Finding the strain along [100] under uniaxial stress that gives Mn2TeS (Cm) a set volume per atom

Find, with PBEsol in Quantum ESPRESSO, the strain along [100] under uniaxial stress that gives Mn2TeS (Cm) a volume per atom of 21.824 Å³ within 0.006 Å³. The available settings are -0.75, 0, +0.75 and +1.5 %, and no others.

The first run, at 0 %, gives 21.814 Å³. So far the value is too low, and stretching a crystal usually gives it more volume. This points to +1.5 %, giving 21.879 Å³. Between 0 % and +1.5 % the target is crossed. At +0.75 %: 21.842 Å³. No setting meets the tolerance. 0 % and +0.75 % are neighbours whose results bracket 21.824 Å³, and the closer one is 0 % (21.814 Å³). Linear interpolation puts the target near +0.27 %.